# Finding a target volume per atom in crystals of the CdI2 type

Among 12 crystals of the CdI2 type, we look for a volume per atom of 16.2 Å³ within 0.7 Å³. Candidates are run one after another, with LDA in CP2K 2026.2.

We already have the mean atomic mass for each crystal, listed below.

```
candidate  mean atomic mass (u)
CoSi2                        38
VI2                         102
ZrS2                         52
SnTe2                       125
SnSe2                        92
Ti2O                         37
ZrO2                         41
ZrTe2                       115
Al2Ga                        41
MoS2                         53
VBr2                         70
ZrSe2                        83
```

Earlier results show a trend for crystals of the CdI2 type. A higher mean atomic mass usually comes with a larger volume per atom. We choose candidates with this in mind. For ZrSe2, the first candidate, the volume per atom is 23.7 Å³. Too high. Next is MoS2, whose mean atomic mass is lower, at 53 u. The result is 16.4 Å³. That is the crystal we were after. The search ends.